Search over pressure for a target maximum zone-centre phonon frequency without LO shift of GePBr (P6_3mc)

For GePBr (P6_3mc), the pressure is sought at which the maximum zone-centre phonon frequency without LO shift equals 371.71 cm⁻¹ to within 0.60 cm⁻¹. The runs were made in GPAW with r2SCAN+D3(BJ). The runs are limited to 0, 1, 2 and 3 GPa, and no other settings can be calculated.

A first run was made at 0 GPa, giving 363.49 cm⁻¹. The first run used an extreme setting and gave too low a value. The search can therefore proceed in one direction only, and 1 GPa is selected next. The result is 367.82 cm⁻¹.

Drawing a straight line through the last two results gives about 1.9 GPa for the target. At 2 GPa, the nearest setting available, 371.67 cm⁻¹ was found. This agrees with the target of 371.71 cm⁻¹ within the tolerance. The search is therefore completed, after three runs.